For Au (fcc), the pressure should reach 7.8 GPa, give or take 0.8 GPa. The setting varied is the volume per atom, and each run uses RPBE in the unnamed code. Runs are available only at the following settings: 16.275, 16.518, 17.015, 17.529, 17.754, 18.494, 19.973 and 20.712 Å³.

At 17.015 Å³, the starting point, the result is 13.0 GPa.

The value so far is too high. Since a smaller volume means a higher pressure, the next setting to try is 17.529 Å³, and it gives 7.6 GPa. This is close enough to 7.8 GPa, so no further runs are needed.